### Biaxial strain in the (0001) plane at which CaPb2I6 (P3m1) attains the wanted band gap

At which biaxial strain in the (0001) plane does the band gap of CaPb2I6 (P3m1) come to 2.16 eV, within 0.01 eV? This is answered by LDA calculations carried out in GPAW. Structures relaxed beforehand with PBE+D3(BJ) were used. Results can be obtained at -0.75, 0, +0.75 and +1.5 % and at no intermediate or additional settings.

At 0 %, a value of 2.19 eV is obtained.

Too high. A second run at +0.75 % is needed to establish the direction and gives 2.16 eV. This is within the tolerance, and the search ends.